The band gap of crystals that contain gallium: a screening study

The search covers 14 crystals that contain gallium, with a target band gap of 4.220 eV and a tolerance of 0.100 eV. The band gap of one candidate at a time is calculated with PBE in FLEUR MaX-R8.1. The table below gives the known mean atomic mass of each candidate.

```
candidate	structure	mean atomic mass (u)
AlGaInN3	Cm	42.3
Ga2AsP	P3m1	61.3
AlGa2InAs2P2	Pm	61.6
Mg10GaBi	C2	43.5
Al3GaSb4	P-43m	79.7
Sc3GaO6	R3	30.1
Mn6AlGaC2	Fm-3m	45.0
YGa5	P6/mmm	72.9
GaP	R-3m	50.3
Ga6SbPTe4	C2/m	90.1
Ga2O3	R-3	37.5
Mn2GaAg4Sn	R-3m	91.2
GaInN2	Cm	53.1
AlGaSbN	Pmm2	58.1
```

Earlier results for crystals that contain gallium show that a higher mean atomic mass mostly comes with a smaller band gap. This trend guides the choice of candidates.

For Mg10GaBi, the first candidate, the band gap comes out as 0.000 eV. The result is too low. The next candidate, Sc3GaO6, has a lower mean atomic mass (30.1 u) and gives 4.236 eV. The search ends here, since this crystal meets the target within the tolerance.